Target: a density of 5.09 g/cm³ for Cd7HgS8 (Cm), within 0.01 g/cm³. The biaxial strain in the (010) plane is varied, and each run is calculated with PBEsol in VASP. The available settings are limited to -2, -1, 0, +1 and +2 %.

We start at -1 % and obtain 5.23 g/cm³. The current value is too high, and stretching a crystal usually lowers its density. The search therefore moves to 0 %, which yields 5.18 g/cm³. A straight line through the two latest results meets the target near +1.8 %, so +2 % is run next. It gives 5.09 g/cm³. The result meets the target of 5.09 g/cm³ within tolerance, so the search stops here, after three runs.

Summary of all runs in order of execution:

```
strain (%)  density (g/cm³)
-1                     5.23
0                      5.18
2                      5.09
```